**A search of crystals that contain tantalum for a prescribed density of states near the Fermi level**

One of 13 crystals that contain tantalum is to be identified whose density of states near the Fermi level comes to 1.1 states/eV per atom, within 0.1 states/eV per atom. The candidates are calculated in turn with LDA in FLEUR. The crystal structures had previously been relaxed with PBEsol. For all candidates the mean atomic mass is available in advance. It is listed below.

| candidate | mean atomic mass (u) |
|---|---|
| HfTaSiC (R3m) | 99.9 |
| TaNbRu2 (P4/mmm) | 119.0 |
| HfTa3Si4 (Pmmm) | 104.2 |
| TaMoN2 (Imm2) | 76.2 |
| TiTaW2 (P4/mmm) | 149.1 |
| TaBe2 (cubic Laves) | 66.3 |
| Ta2VCN2 (P3m1) | 75.5 |
| HfTaCN (P4/mmm) | 96.4 |
| Ta3AlC4 (Cmmm) | 77.2 |
| Ta2MnFe (P4/mmm) | 118.2 |
| TiTaAlC (P-3m1) | 67.0 |
| TaSiAs (P4/nmm) | 94.7 |
| TaC (zinc blende) | 96.5 |

Earlier results for crystals that contain tantalum show that those with a higher mean atomic mass mostly have a higher density of states near the Fermi level. This guides the choice of the next candidate.

Starting with TaC, one obtains 0.4 states/eV per atom.

Since the value is too low, the search moves to a higher mean atomic mass and takes TiTaW2 (149.1 u), which yields 1.2 states/eV per atom.

This crystal is therefore the one sought, and the search ends.